This search runs through 12 oxygen-doped crystals to find a maximum gap near the Fermi level of 0.4 eV, allowing 0.1 eV. Calculations with r2SCAN in the unnamed plane-wave code are done for one crystal at a time. The table lists the change in volume per atom of each candidate, taken from earlier calculations.

```
candidate     crystal structure                     defect  change in volume (%)
SiGe5N8                      Cc  O-doped, cell of 28 atoms                  1.93
Sc4AlN5                    I4/m  O-doped, cell of 30 atoms                 -0.28
Ga3AlN4                    P3m1  O-doped, cell of 32 atoms                  1.23
NiCN2                      Cmcm  O-doped, cell of 32 atoms                  1.07
AlGa3P2N2                    Cm  O-doped, cell of 32 atoms                  0.92
Hf3Ge3N8                   Imm2  O-doped, cell of 28 atoms                  0.45
Cu2ZnSnS4                   I-4  O-doped, cell of 32 atoms                 -1.49
ScAlGa2In2N6                 Cm  O-doped, cell of 36 atoms                  0.60
MnCN2                      R-3m  O-doped, cell of 32 atoms                 -0.12
SrN6                       Fddd  O-doped, cell of 42 atoms                 -0.34
Al4GaInN6                    Cm  O-doped, cell of 48 atoms                  0.79
Sc5InN6                    P2/m  O-doped, cell of 24 atoms                 -0.31
```

In earlier results for oxygen-doped crystals, the change in volume per atom and the maximum gap near the Fermi level mostly rise together: a larger change in volume per atom comes with a larger maximum gap near the Fermi level. The search uses this. O-doped ScAlGa2In2N6 is calculated first and gives a maximum gap near the Fermi level of 1.5 eV. The result exceeds the target. The next candidate should have a smaller change in volume per atom, and O-doped Sc5InN6, at -0.31 %, is chosen. It yields 1.0 eV. A straight line through the two most recent points reaches the target at a change in volume per atom of roughly -1.40 %. The nearest candidate left is O-doped Cu2ZnSnS4, at -1.49 %, and its result is 0.4 eV. This is the crystal sought. The search ends after three runs.